We searched 11 crystals of space group P-3m1 for a longitudinal speed of sound of 7.362 km/s within 0.200 km/s, running PET-MAD-S 1.6 in UPET 0.3.1 on one candidate at a time. Each candidate's volume per atom, taken from earlier calculations, is given in the table.

```
candidate   volume per atom (Å³)
Cs2LiGaH6                  16.30
YAl2N3                     10.32
NbMo2                      16.46
YIn2N3                     13.17
KTlBr2                     36.97
Sc2AlRu3                   15.34
Zr3Mo3C2N4                 11.69
YGa2N3                     11.05
CsRe2BiO8                  22.56
ScInN2                     11.91
SiSn5                      32.73
```

In earlier results for crystals of space group P-3m1, the longitudinal speed of sound was mostly lower when the volume per atom was larger. The candidates were chosen with this in mind. The first candidate was SiSn5, with a longitudinal speed of sound of 3.724 km/s. The value fell short of the target, so we moved to a smaller volume per atom and took NbMo2 (16.46 Å³), which gave 5.257 km/s. To bring the value up, we picked YAl2N3, with a smaller volume per atom of 10.32 Å³, and obtained 8.854 km/s. The linear estimate pointed to a volume per atom of about 12.87 Å³. Among the remaining candidates, YIn2N3 was nearest with 13.17 Å³, and it gave 6.239 km/s. From a straight line through the two latest results, the target lay near a volume per atom of 11.95 Å³. We took ScInN2, at 11.91 Å³, and obtained 7.461 km/s. This was the crystal being looked for, and the search ended there.